Here is how I searched 14 crystals that contain sulfur for a band gap of 1.782 eV, to within 0.100 eV. Each candidate was calculated separately with PBEsol in the unnamed plane-wave code.

From earlier calculations, the formation energy of each candidate is already known:

| candidate | structure | formation energy (eV/atom) |
|---|---|---|
| In2S3 | R-3c | -0.5895 |
| YScAg2S4 | Cmm2 | -1.3177 |
| Al2TeS2 | I4_1md | -0.8635 |
| Mg4CdSe4S | Imm2 | -1.1097 |
| LiNiSO | P3m1 | -0.9209 |
| Bi2Se2S | Pnma | -0.3671 |
| Pb3Se2S | C2/m | -0.5426 |
| Cd4As2S | P3m1 | -0.0897 |
| SrS | rock salt | -2.2117 |
| ZnCuS2 | P-4m2 | -0.4811 |
| CaSO4 | Pmn2_1 | -2.2800 |
| FeCoS2 | Imm2 | -0.4348 |
| Hg3TeSeS | Imm2 | -0.1656 |
| GaCuS2 | P3m1 | -0.5241 |

I chose with one rule in mind: for crystals that contain sulfur, earlier results show the formation energy and the band gap mostly move in opposite directions, so a higher formation energy points to a smaller band gap. The first candidate was Cd4As2S. Its band gap is 0.000 eV. That was too low. I tried Al2TeS2 next, with a formation energy of -0.8635 eV/atom, which is lower, and found 2.559 eV. Following a straight line through the last two results, the target lies at a formation energy of about -0.6285 eV/atom. The nearest crystal left is In2S3 (-0.5895 eV/atom), and its result was 0.448 eV. After three runs, I have to stop the search without a match. Going by the results so far and the rule I used to pick candidates, the crystal we want should have a formation energy between -0.8635 eV/atom and -0.5895 eV/atom, but none of the candidates I haven't tried yet falls in that range. The closest I got was Al2TeS2's, at 2.559 eV.